The search concerns 10 crystals of three elements, and the goal is a shear modulus of 107 GPa, within 4 GPa. With MACE-MPA-0+D3(BJ) in MACE, the candidates are calculated one at a time. Each candidate has a volume per atom known from earlier calculations. These values appear in the following table.

```
candidate,structure,volume per atom (Å³)
ZrSiS,P4/nmm,16.293
Al5In3O12,P1,9.625
Cd4HgSe5,P6_3mc,29.115
Sc3InN4,Cmmm,11.460
Mg2SnTe3,Immm,27.284
BaCaO4,P2_1/c,15.393
Cs2SnI6,Fm-3m,44.279
LiScO2,P4_12_12,12.779
MnGa2O4,spinel,11.115
Zr3GeO8,C222,13.701
```

For crystals of three elements, earlier results link a larger volume per atom to a lower shear modulus in most cases. The choice of the next candidate follows this rule.

For LiScO2, the first candidate, the calculation gives 23 GPa. Being too low, the value points to a smaller volume per atom. Accordingly, Al5In3O12 (9.625 Å³) is calculated next, giving 104 GPa. This crystal is the one sought, and the search ends after two runs.